# Searching crystals that contain magnesium for a target volume per atom

We search 9 crystals that contain magnesium for a volume per atom of 26.417 Å³, with a tolerance of 0.700 Å³. Candidates are calculated one by one using PET-MAD-S 1.6 in UPET.

Each candidate's mean atomic mass is already available. The table lists it.

```
candidate      structure  mean atomic mass (u)
MgSc4ZnSe8         F-43m                 64.38
Rb4SrMgZn2F12     I4/mmm                 40.63
MgHgTe2             Imma                120.02
YMg            CsCl type                 56.61
MgZn3PbS5            R3m                 58.79
Mg8Si3Ge           Pm-3m                 29.28
MgCdTe2               Cm                 97.98
MgZn                Amm2                 44.84
Ba2MgI2Cl4        I4/mmm                 77.17
```

The search is guided by earlier results for crystals that contain magnesium: where the mean atomic mass is higher, the volume per atom is mostly larger too. Starting with MgZn, we get 17.999 Å³. This is too low, so the next candidate has a higher mean atomic mass: Ba2MgI2Cl4, with 77.17 u. It gives 37.130 Å³. Drawing a straight line through the last two results gives a mean atomic mass of about 59.07 u for the target. Next, then, is MgZn3PbS5 (58.79 u), with 22.577 Å³. A straight line through the last two results puts the target at a mean atomic mass of about 63.64 u. Of those left, MgSc4ZnSe8 comes nearest (64.38 u), and it gives 24.335 Å³. This search ends after four runs with no match for the target of 26.417 Å³. By the search rule, the mean atomic mass of the wanted crystal should lie between 64.38 u and 77.17 u. No candidate left on the list has a mean atomic mass there. The best result so far was that of MgSc4ZnSe8, at 24.335 Å³.